This section searches 11 crystals of 5 elements for one with a band gap of 4.6 eV, within 0.1 eV, calculating one candidate at a time with PBE in GPAW.

Listed below is the mean nearest-neighbour distance for each candidate, as found in earlier calculations.

```
candidate,structure,mean nearest-neighbour distance (Å)
Ba2SrHfTi2O9,Cmmm,2.16
ZrHfSiGeO8,I-4m2,1.78
NaLi2HfCuSe4,P-42m,2.59
SrLaTlWO6,F-43m,2.21
Sc2BiSbTe4Se2,Pm,2.83
RbKAl2Ge2O8,P3,1.95
Pt3SnPbTeS,R3m,2.51
BaSrMnSnO6,P3m1,2.11
BaZnBO3F,P-6,1.79
BaZrAl4Si2Ge2,P2/m,2.60
Y3Sc2Al6InN12,P31m,1.98
```

Since earlier results for crystals of 5 elements show a smaller band gap mostly where the mean nearest-neighbour distance is larger, the candidates are chosen with this in mind. Starting with BaZnBO3F, the calculation gives 3.7 eV. Too low. Moving to a smaller mean nearest-neighbour distance, the next choice is ZrHfSiGeO8 (1.78 Å), which yields 4.6 eV. Since the result falls within the tolerance of the target, this crystal is the answer and the search ends.